One by one, 10 crystals of four elements can be calculated with PBEsol in VASP 6.6.1. The question is which of them has a refractive index of 2.339, within 0.020.

The following table lists the minimum direct gap of the candidates, known from earlier calculations.

| candidate | minimum direct gap (eV) |
|---|---|
| K6ZnCdH10 (I-42m) | 3.5 |
| TaPbSbO6 (F-43m) | 2.8 |
| BaSrHf2O6 (Fm-3m) | 3.6 |
| YTaSi2O8 (I-4m2) | 3.6 |
| AlGaAsP (Pm) | 1.3 |
| SrZrAl2O6 (I-42m) | 2.8 |
| Li2Ga2TeO3 (C2) | 1.9 |
| GaInB2N4 (P2/m) | 2.2 |
| Mg2AlAgTe4 (I-42m) | 1.7 |
| Ba2TaBiO6 (C2/m) | 2.4 |

The search is guided by earlier results for crystals of four elements, in which a larger minimum direct gap usually came with a lower refractive index. For AlGaAsP, the first candidate, the result is 3.216. The value is above the target, so the next choice is TaPbSbO6, with a larger minimum direct gap of 2.8 eV, and it gives 2.335. That is close enough to the target to end the search, after two runs, with this crystal.